## Searching for a wanted effective electron mass across crystals of space group Cmcm that contain oxygen

Our goal is a crystal with an effective electron mass of 0.269 mₑ, within 0.050 mₑ, chosen from 11 crystals of space group Cmcm that contain oxygen. The calculations use PBEsol in GPAW, and we run them for one candidate at a time.

Here are the candidates together with their band gaps, taken from earlier calculations.

```
candidate  band gap (eV)
MgSO4               5.71
SrZnTeO             0.59
TaSbO5              0.98
SnSbClO2            1.39
Na2SO4              5.07
MgSeO4              3.05
SrTe2O6             1.98
CdAgPO4             0.91
NaHO                3.02
K2TeOF4             4.90
K2SeOF4             5.08
```

Earlier calculations on crystals of space group Cmcm that contain oxygen show a trend that guides our choice: crystals of this kind with a larger band gap mostly have a larger effective electron mass. Our first choice is MgSO4, and the calculation gives 0.497 mₑ. Since the value exceeds the target, the next candidate should have a smaller band gap. The calculation for Na2SO4, whose band gap is 5.07 eV, gives 0.523 mₑ. The result for Na2SO4 does not follow the rule of thumb and moves away from the target. So we should not rely on the band gap alone. The search continues. To bring the value down, a crystal with a smaller band gap is needed. K2TeOF4, with a band gap of 4.90 eV, gives 1.455 mₑ. This is further from the target than before, which the rule of thumb did not predict for K2TeOF4. Clearly, other things besides the band gap play a part. We keep searching. To bring the value down, a crystal with a smaller band gap is needed. SnSbClO2, with a band gap of 1.39 eV, gives 0.305 mₑ. This falls within the tolerance, so the search is complete after four runs, and this crystal is our answer.